The task is to pick from 17 crystals of space group P-3m1 the one whose density is 7.022 g/cm³, to within 0.200 g/cm³. Each candidate in turn is calculated with PBE+D3(BJ), using GPAW 26.7.0.

The mean atomic mass is already known for each candidate.

```
candidate  mean atomic mass (u)
MgB2Br8                    62.3
Ga2NiS4                    46.6
Ti3TaSe8                   79.7
MgAl2C2                    20.5
PtSn2Se6                  100.7
Zr3PtSe8                   91.7
ZrHf2S6                    71.2
ZrNbSe4                    83.3
Ga4TeSe3                   80.4
Y2SeS2                     64.2
Ti3TaTe8                  112.1
ZrSnS4                     56.4
Pd3P2S8                    49.1
Ti3TaS8                    48.4
Zr2Se3S                    75.2
ZrPt3Se8                  109.0
PtSnS4                     73.7
```

Earlier results for crystals of space group P-3m1 link the two properties: a higher mean atomic mass usually means a higher density. We use this to choose. Starting with Zr3PtSe8, we obtain 6.555 g/cm³. That is too low. So we take a crystal with a higher mean atomic mass: PtSn2Se6, at 100.7 u. It gives 7.130 g/cm³. This is the crystal we looked for.